Finding the biaxial strain in the (11-20) plane that gives WO3 (P6/mmm) a chosen density

Our aim is a density of 6.38 g/cm³ for WO3 (P6/mmm), within 0.02 g/cm³, by choosing the biaxial strain in the (11-20) plane. We find the right setting through HSE06 calculations done with VASP. We are restricted here to a fixed set of settings, namely -1, 0, +1 and +2 %.

We start with 0 % and obtain 6.48 g/cm³. We know that stretching a crystal usually lowers its density. With the current value too high, this points to +1 % as the next setting, and the run there gives 6.37 g/cm³. With this, the target of 6.38 g/cm³ is met within the tolerance, and we stop. By interpolation between the runs, the exact value 6.38 g/cm³ corresponds to about +0.91 %.